The question in this part is which of 9 crystals that contain phosphorus has an elastic constant C11 of 68.4 GPa, within 3.0 GPa, where the elastic constant C11 is calculated for one candidate at a time with PET-MAD-S 1.6 in UPET 0.3.1. The table below gives the volume per atom for each candidate, taken from earlier calculations.

| candidate | structure | volume per atom (Å³) |
|---|---|---|
| AlIn4P5 | R3m | 24.639 |
| BaSn2P2 | I4/mmm | 28.984 |
| AlIn2AsP2 | P-3m1 | 19.805 |
| AlSbP2 | R3m | 26.669 |
| B3PN2 | I-4m2 | 7.596 |
| Al2SbP | P4/mmm | 20.038 |
| Al3SbAsP | P3m1 | 24.166 |
| K2Ge2SbP | P3m1 | 28.574 |
| K2Cd2SbP | P3m1 | 34.804 |

For crystals that contain phosphorus, earlier results indicate that a larger volume per atom usually goes together with a lower elastic constant C11. This helped in deciding which candidate to try.

The search begins with B3PN2, for which the calculation gives 423.0 GPa. The value is above the target, so the search moves to a candidate with a larger volume per atom. This is K2Cd2SbP, whose volume per atom is 34.804 Å³, and it gives 60.1 GPa. Since the result is too low, I chose a crystal with a smaller volume per atom next, namely BaSn2P2 (28.984 Å³), and it gives 70.3 GPa. This value is sufficiently close to the target, so this crystal is the one the search was aiming for.